The minimum direct gap of crystals of three elements compared with a target value

Among 8 crystals of three elements, the question is which has a minimum direct gap of 0.9 eV, within 0.1 eV. To answer it, candidates are calculated in turn with PBE+D3(BJ) in GPAW 26.7.0. The crystal structures were relaxed beforehand with PBE, a different method from the one used for the values here. Before the search begins, the mean atomic mass is already available for every candidate, as shown below.

```
candidate  structure  mean atomic mass (u)
Al3InO6           R3                 29.18
SnSiO4       P-42_1m                 35.13
GaInP2           R3m                 61.62
MgGeO3        I4/mcm                 28.99
BaPbO3          Imma                 78.51
Zn3SiO5          R3m                 33.80
Na5Au3O4      I4/mmm                 64.15
Mg3ZnO4         Pmmm                 25.29
```

For crystals of three elements, previous results suggest a simple guide: where the mean atomic mass is higher, the minimum direct gap is mostly smaller. The candidates are picked with this in mind.

For Mg3ZnO4, the first candidate, the calculated minimum direct gap is 3.3 eV. The value is too high. A higher mean atomic mass should help, so GaInP2 (61.62 u) is next. Its result is 0.6 eV. That is too low, so the next candidate has a lower mean atomic mass: SnSiO4, with 35.13 u. It gives 1.8 eV. No crystal was found. Taken together, the computed values and the search rule indicate that the wanted mean atomic mass lies between 35.13 u and 61.62 u. None of the candidates not yet computed falls there. Of the crystals computed, GaInP2 came closest, with 0.6 eV.